### How the c-axis lattice thermal conductivity at 300 K of AlP (zinc blende) depends on strain along [001] under uniaxial stress

We want the strain along [001] under uniaxial stress at which AlP (zinc blende) has a c-axis lattice thermal conductivity at 300 K of 84.3 W/(m K), give or take 0.2 W/(m K). I used PET-OMAD-S in UPET 0.3.1 to find it. At the moment the only settings I can compute are -2, -1, +1 and +2 %.

I started at -2 %. That gives 82.8 W/(m K). Since the first run already used a setting at the end of the range, there was nowhere to go but back. Its value had been too low. I moved to +1 %. That run gives 86.8 W/(m K). Drawing a straight line through the last two points puts the target near -0.9 %. The nearest setting I can use is -1 %. It gives 84.2 W/(m K). This one is within the tolerance. The search is finished.